To find the strain along [111] under uniaxial stress that brings the mean nearest-neighbour distance of InP (zinc blende) to 2.5868 Å within 0.0006 Å, runs with GFN1-xTB in tblite are made at several settings. Runs could be performed at -2, -1, 0, +1 and +2 % and at no other settings.

To begin with, a run at +2 % gives 2.5905 Å.

Here the value was too high, and stretching a crystal usually moves its atoms apart. The next setting chosen on that basis was 0 %, giving 2.5872 Å. So 0 % is the answer, with a value of 2.5872 Å, found after two runs.